Among 12 crystals of space group P-1, which one has a minimum direct gap of 2.577 eV, to within 0.200 eV? Each candidate is calculated in turn with PBEsol, using Quantum ESPRESSO. Earlier calculations have already provided the mean nearest-neighbour distance for all the candidates, which are listed here.

| candidate | mean nearest-neighbour distance (Å) |
|---|---|
| Y6NiI10 | 2.8903 |
| Zn2PHS5 | 1.9598 |
| Ba3Ge2B6O16 | 1.5999 |
| Si4GeC | 1.9928 |
| K4PbO4 | 2.3339 |
| ScTaO4 | 1.9820 |
| Li2W2O7 | 1.8345 |
| Al2Fe3Si3 | 2.2861 |
| Zr2HfTiO8 | 2.0114 |
| Ca4HfN4 | 2.2145 |
| V2GaInO8 | 1.8143 |
| Al2SiO5 | 1.7252 |

Earlier results for crystals of space group P-1 show that those with a larger mean nearest-neighbour distance mostly have a smaller minimum direct gap, and we use this to guide the choice. The search begins with Y6NiI10, for which the result is 0.428 eV. The value lies below the target, and the next choice is therefore Al2Fe3Si3, with a smaller mean nearest-neighbour distance of 2.2861 Å. Its result is 0.233 eV. This result for Al2Fe3Si3 goes against the rule of thumb, moving away from the target. The mean nearest-neighbour distance is evidently not the only factor, so the search goes on. To bring the value up, we pick a crystal with a smaller mean nearest-neighbour distance: Li2W2O7, at 1.8345 Å. This gives 3.609 eV. From a straight line through the two most recent results, we need a mean nearest-neighbour distance of about 1.9725 Å. ScTaO4, with 1.9820 Å, is the closest of the remaining candidates and gives 3.490 eV. The result is above the target, so we move to a crystal with a larger mean nearest-neighbour distance. We choose Ca4HfN4 (2.2145 Å), which gives 1.329 eV. A straight line through the last two results puts the target at a mean nearest-neighbour distance of about 2.0802 Å. Of the remaining candidates, Zr2HfTiO8 comes nearest (2.0114 Å), and it gives 2.524 eV. This crystal meets the requirement, so no further candidates need to be checked.